The aim is to find the pressure at which ZrCl4 (P2/c) has a volume per atom of 23.52 Å³, to within 0.30 Å³. Calculations were carried out with PBE+D2 in ABINIT. Results can be obtained at 0, 1.5, 3 and 6 GPa, but not at intermediate or further settings.

A first calculation at 0 GPa gives a value of 28.23 Å³.

The result up to this point is too high. Given that pressure lowers the volume per atom, the setting 1.5 GPa is taken next, and it gives 25.55 Å³.

From a linear estimate based on the last two runs, about 2.6 GPa is expected to give the target. The calculation is therefore run at 3 GPa and returns 24.23 Å³.

The previous step approached the target without reaching it. A run further along, at 6 GPa, gives 22.55 Å³.

The results for 3 GPa and 6 GPa, which are neighbours among the available settings, lie on opposite sides of 23.52 Å³, and neither is within the tolerance. The closest result is that of 3 GPa, namely 24.23 Å³. Drawing a straight line between the two results, the target is met at about 4.3 GPa.